**A crystal with a set electronic permittivity among crystals with the rock-salt structure**

10 crystals with the rock-salt structure are candidates. Target electronic permittivity: 3.505, within 0.100. Each is calculated in turn with PBE+D3(BJ) in VASP. From earlier calculations, the candidates have the following band gaps.

```
candidate  band gap (eV)
CsCl               4.951
AgI                0.553
RbCl               4.988
NaH                3.883
AgCl               0.905
LiI                4.360
LiCl               6.651
ZnO                0.806
NaI                3.801
LiBr               5.238
```

The choice is guided by earlier results for crystals with the rock-salt structure: where the band gap is larger, the electronic permittivity is mostly lower. The first candidate, CsCl, gives 2.421. The value lies below the target, and a candidate with a smaller band gap is taken: NaI (3.801 eV), which gives 3.469. That meets the target. The search ends with this crystal after two runs.